The task in this exercise is to find the share of Cr replaced by V that brings the lattice parameter a of CrClO (single layer) to 3.2886 Å, to within 0.0040 Å, using SevenNet-0 as implemented in SevenNet 0.13.0. Calculations are available only at the following settings: 0, 25, 50, 75 and 100 %.

We begin at 0 % and obtain 3.2549 Å. Here the first result is too low, and it came from an extreme setting. That leaves settings on one side only. Taking 25 % next, we obtain 3.2561 Å. Still short of the target, so we continue to 75 %, which gives 3.3263 Å. A straight line through the last two runs reaches the target at about 48 %. The nearest available setting is 50 %, which gives 3.2911 Å. Here the result meets the target within the tolerance, and the search is complete after four runs.